# Tuning the volume per atom of Ti3AlC (Pm-3m) through the biaxial strain in the (001) plane

The aim of this part of the work was to locate the biaxial strain in the (001) plane for which the volume per atom of Ti3AlC (Pm-3m) equals 13.969 Å³ within a tolerance of 0.030 Å³. The calculations were carried out with PBEsol in the unnamed plane-wave code. Since runs are possible only at -2.25, -1.5, -0.75 and 0 %, the answer is restricted to these values.

The search started from -0.75 %, which gives a value of 14.028 Å³.

It is known that stretching a crystal usually gives it more volume. As the current result was too high, this pointed to -1.5 % as the next setting, and the run there gave 13.862 Å³. The target of 13.969 Å³ falls between the results obtained at -1.5 % and -0.75 %, which are neighbours among the available settings. Neither result is within the tolerance, however, and the search therefore found no setting. The closest is -0.75 %, which gave 14.028 Å³, while linear interpolation puts the crossing at about -1.02 %.